# Which biaxial strain in the (001) plane gives P3N5 (Imm2) the wanted in-plane stress

This search sought the biaxial strain in the (001) plane giving P3N5 (Imm2) an in-plane stress of -14.94 GPa, within 1.00 GPa. All runs used PBEsol+D3(BJ) with SIESTA 5.4.2. Runs were possible only at -2.4, -1.2, +1.2 and +2.4 %.

A first calculation at -1.2 % returned -7.12 GPa. The last value came out too high. As more stretching needs more tensile stress, the appropriate side was clear, and -2.4 % produced -15.07 GPa.

As this lay within the tolerance, the search stopped here, having used two runs. Interpolating between runs, exactly -14.94 GPa would have been reached at about -2.38 %.